# Selection from crystals of space group I-4m2 that contain nitrogen by maximum zone-centre phonon frequency without LO shift

A crystal with a maximum zone-centre phonon frequency without LO shift of 582.32 cm⁻¹, within 20.00 cm⁻¹, was sought among 12 crystals of space group I-4m2 that contain nitrogen. The maximum zone-centre phonon frequency without LO shift was calculated for one candidate after another with PET-OMat-S in UPET 0.3.1.

Earlier calculations have already provided the bulk modulus of every candidate. These values are listed here:

```
candidate   bulk modulus (GPa)
In5As4N                     56
Al2InB5N8                  242
YSc2InN4                   166
GaB2PN2                    192
YScIn2N4                   160
AlGa2As2N                   82
Sc5In2N7                   131
Ga3B2N5                    225
Sc5Al2InN8                 145
Al5As2N3                   119
Al3P2N                     105
Al2InP2N                    92
```

For crystals of space group I-4m2 that contain nitrogen, a higher bulk modulus has been found in earlier results to go mostly with a higher maximum zone-centre phonon frequency without LO shift. The choice was guided by this. The search was started with AlGa2As2N, which gave 446.03 cm⁻¹. To bring the result up, Al5As2N3 was taken next, as its bulk modulus of 119 GPa is higher. It gave 576.82 cm⁻¹. This crystal is therefore the one that was looked for, and the search was ended there.